It was to be determined which of 10 crystals of space group I4/mmm that contain phosphorus has a maximum zone-centre phonon frequency without LO shift of 336.5 cm⁻¹ within 5.0 cm⁻¹. Candidates were calculated one after the other using SevenNet at the SevenNet-l3i5 level. The mean atomic mass, already known for each candidate, is listed in the following table.

```
candidate    mean atomic mass (u)
Mg2InPO2                       38
LaMg2PO2                       42
YAg2P2                         73
CaAg2P2                        64
Sr2Ti2P2OF2                    43
YAu2P2                        109
YMg2PO2                        33
Sr4P2O                         61
Ba2Sr2P2O                      75
Mg2ScPO2                       26
```

The selection is guided by earlier results for crystals of space group I4/mmm that contain phosphorus, in which a higher mean atomic mass mostly went with a lower maximum zone-centre phonon frequency without LO shift.

The calculations began with Ba2Sr2P2O, whose maximum zone-centre phonon frequency without LO shift came out as 324.8 cm⁻¹.

A result below the target was obtained, so YAg2P2 was selected, having a lower mean atomic mass of 73 u. The calculation gave 335.3 cm⁻¹.

This crystal meets the tolerance and is recorded as the result of the search, which required two runs.